Goal: one of 12 films with (11-20) faces with an electron affinity of 4.322 eV, within 0.090 eV. Candidates are calculated singly with LDA in Quantum ESPRESSO 7.5. Before these calculations, I relaxed the crystal structures with PBEsol.

I list below the known band gap of the candidates, as obtained in earlier calculations.

```
candidate        crystal structure                    film  band gap (eV)
MgTe(11-20)               wurtzite                  20.5 Å          2.403
CdPbTe2(11-20)                R-3m                   8.8 Å          0.444
NaYSO(11-20)                  P3m1                   6.4 Å          2.499
SiGe(11-20)               wurtzite         7.8 Å, H-capped          1.557
RbSrCO3F(11-20)                  –   8 Å, O at the surface          3.502
CdSe(11-20)               wurtzite                   6.4 Å          1.624
InAuTe2(11-20)                P3m1                   9.1 Å          0.843
Cd2PCl(11-20)                  R3m                   8.6 Å          0.917
Cd2TeS(11-20)                    –  8 Å, Te at the surface          1.731
Al2O3(11-20)                  R-3c                   7.2 Å          3.188
BaTiSe3(11-20)                P3m1                   9.0 Å          0.780
ZnGeAsP(11-20)                 R3m                   7.8 Å          0.353
```

The choice follows what earlier results show for films with (11-20) faces, namely that the electron affinity tends to fall as the band gap rises.

For RbSrCO3F(11-20), the first candidate, the electron affinity comes out as 2.105 eV.

Too low, so I move to a smaller band gap and pick BaTiSe3(11-20) (0.780 eV). The result is 3.394 eV.

That is too low, so I take a crystal with a smaller band gap next: ZnGeAsP(11-20), whose band gap is 0.353 eV. It gives 4.910 eV.

Drawing a straight line through the last two points, I expect the target near a band gap of 0.519 eV. I take CdPbTe2(11-20), at 0.444 eV the nearest one left, and get 4.491 eV.

I did not find a suitable crystal. Based on the results and the guiding rule, the target of 4.322 eV calls for a band gap between 0.444 eV and 0.780 eV, and the candidates not yet computed all lie outside that range. Over four runs, the closest result was for CdPbTe2(11-20), with 4.491 eV.